# Finding the biaxial strain in the (010) plane that gives Zr3HfN4 (Cmmm) the wanted in-plane stress

The question here is at which biaxial strain in the (010) plane the in-plane stress of Zr3HfN4 (Cmmm) reaches -9.63 GPa, within 0.90 GPa. Calculations with PET-OMat-S in UPET are used to answer it. Runs are possible at -1.6, -0.8, +0.8 and +1.6 % and at no other setting.

At +1.6 %, the first calculation gives 7.92 GPa. With the result too high, the choice of the next setting follows from the fact that more stretching needs more tensile stress. Running -0.8 % gives -4.67 GPa. The straight line through the last two points crosses the target at about -1.75 %. Running at -1.6 %, the closest available setting, gives -9.91 GPa. This meets the tolerance, and no further runs are needed.